Screening crystals of two elements for a set value of band gap

Which of 9 crystals of two elements has a band gap of 1.155 eV, within 0.050 eV? The band gap is calculated with B3LYP in PySCF, one candidate at a time. The structures used here are those obtained by relaxation with PBE+D3(BJ). The mean atomic mass of each candidate is already known and is listed below.

| candidate | structure | mean atomic mass (u) |
|---|---|---|
| GeS2 | P4_2/nmc | 46 |
| SnS2 | P4_2/nmc | 61 |
| MoSe2 | P6_3/mmc | 85 |
| HfSe2 | CdI2 type | 112 |
| InTe | P6_3/mmc | 121 |
| SnSe2 | CdI2 type | 92 |
| WSe2 | P6_3/mmc | 114 |
| MoS2 | P6_3/mmc | 53 |
| GeS2 | I-42d | 46 |

In earlier results for crystals of two elements, the mean atomic mass and the band gap mostly move in opposite directions: a higher mean atomic mass comes with a smaller band gap. The search uses this. The calculation for SnSe2, the first candidate, yields 1.378 eV. This is too high, so a crystal with a higher mean atomic mass is next: HfSe2, with 112 u. It gives 1.499 eV. The result for HfSe2 moved away from the target, against the rule of thumb. The mean atomic mass is evidently not all that counts. The search continues. Since the value is too high, the search moves to a higher mean atomic mass. InTe, with 121 u, gives 1.184 eV. This is the crystal sought. The search ends after three runs.